For Si3Ge3N8 (Pm), I determine with AM05 calculations in VASP 6.6.1 the biaxial strain in the (010) plane at which the band gap comes to 2.70 eV within 0.03 eV. The geometries come from an earlier relaxation with PBEsol, not from the method used for the properties. For this question I was limited to 0, +0.75, +1.5 and +2.25 %.

I start at +1.5 % and obtain 2.92 eV. The value lies above the target. With only one point I cannot tell the direction, so I try 0 % next and obtain 3.22 eV. From a linear estimate based on the last two runs, I expect the target near +2.60 %. I run the closest available setting, +2.25 %, and obtain 2.71 eV. The run at +2.25 % gives 2.71 eV and thus meets the target. In total, I needed three runs.